Finding the share of O replaced by S that gives CdO (rock salt) a chosen density

We want to find the share of O replaced by S at which CdO (rock salt) has a density of 7.6 g/cm³, with a tolerance of 0.1 g/cm³. To do this, we run PBEsol calculations in the unnamed plane-wave code at several settings. Only a fixed set of settings is available for the runs, namely 0, 25, 50, 75 and 100 %.

A first run at 100 % returns 6.1 g/cm³. We started at the edge of the range of settings. That result was too low, which left only the settings on one side as candidates. Of these, 50 % came next, with a result of 6.9 g/cm³. From a linear estimate based on the last two runs, about 6 % should reach the target. The closest setting available is 0 %, giving 8.3 g/cm³. A linear estimate from the last two runs puts the target at roughly 25 %. The nearest setting available is 25 %, and the run there yields 7.5 g/cm³. That is close enough to the target of 7.6 g/cm³, and no further runs were needed. In total the search took four runs.